# The pressure at which TiSe2 (CdI2 type) reaches a target Fermi velocity

This section records a search for the pressure that brings the Fermi velocity of TiSe2 (CdI2 type) to 4.507 ×10⁵ m/s, with a tolerance of 0.020 ×10⁵ m/s. All runs use vdW-DF-C09 in SIESTA 5.4.2. Calculations are available only at the following settings: 0, 1, 2 and 4 GPa.

The first setting tried is 2 GPa, and the value there is 4.300 ×10⁵ m/s.

That falls short of the target, but one point alone does not indicate which way to go. A second run at 0 GPa gives 4.021 ×10⁵ m/s.

A straight line through the last two runs reaches the target at about 3.5 GPa. The nearest available setting is 4 GPa, which gives 4.501 ×10⁵ m/s.

This is within the tolerance, and the search ends after three runs.